Target: a volume per atom of 15.314 Å³, within 0.600 Å³. Candidates: 10 crystals of 5 elements. Method: r2SCAN in GPAW, one candidate per run.

The mean atomic mass of every candidate is already known and is listed below.

| candidate | structure | mean atomic mass (u) |
|---|---|---|
| Bi2Sb2Te4SeS | Cm | 128.3 |
| Cu4Hg2GeSnSe8 | Amm2 | 92.4 |
| Sn6Pb2Te2Se5S | Pm | 113.0 |
| CdCu2SnTeSe3 | Amm2 | 90.3 |
| In6NiCu2Ag3Au3 | R3 | 119.3 |
| Al2In2SbAs2P | Pm | 73.3 |
| Ti2TaNbCu2Ru2 | Pmmm | 87.4 |
| SrAgCO3F | P-6m2 | 39.2 |
| Li2ZnGeSe2S2 | Fmm2 | 46.7 |
| NaZnCO3F | P-6m2 | 23.9 |

For crystals of 5 elements, earlier results link a higher mean atomic mass to a larger volume per atom in most cases. Candidates are chosen with this in mind.

1. The first candidate is In6NiCu2Ag3Au3. Its volume per atom comes out as 19.435 Å³.
2. Too high. A crystal with a lower mean atomic mass is chosen, Cu4Hg2GeSnSe8 (92.4 u), and gives 24.084 Å³.
3. With Cu4Hg2GeSnSe8, the value moved away from the target instead of toward it. The mean atomic mass is only a rough guide. The search proceeds. Since the value is above the target, the search moves to a lower mean atomic mass. Li2ZnGeSe2S2, at 46.7 u, yields 21.365 Å³.
4. The result exceeds the target. Next comes NaZnCO3F, whose mean atomic mass is lower at 23.9 u. Result: 11.107 Å³.
5. By a linear estimate, the target corresponds to a mean atomic mass of about 33.3 u. Among the remaining crystals, SrAgCO3F at 39.2 u is closest. It gives 15.008 Å³.

This matches 15.314 Å³ within the tolerance. The search ends here.